**Reaching a target transverse strain in MgGeN2 (P3m1) by varying the strain along [0001] under uniaxial stress**

To find the strain along [0001] under uniaxial stress at which MgGeN2 (P3m1) has a transverse strain of 0.281 %, within 0.030 %, a series of PW91 calculations was run in SIESTA 5.4.2. Only the settings -1.6, -0.8, +0.8 and +1.6 % were available for the runs.

Starting from +0.8 %, the first result is −0.128 %. At this point the result is too low. It is known that a crystal that is stretched in one direction usually shrinks across it. This points the search toward −0.8 %, where the value is 0.138 %. From the last two runs, a linear estimate puts the target at about −1.66 %. The closest setting available is −1.6 %, and there the result is 0.287 %. The result lies within the tolerance, and the search is complete after three runs.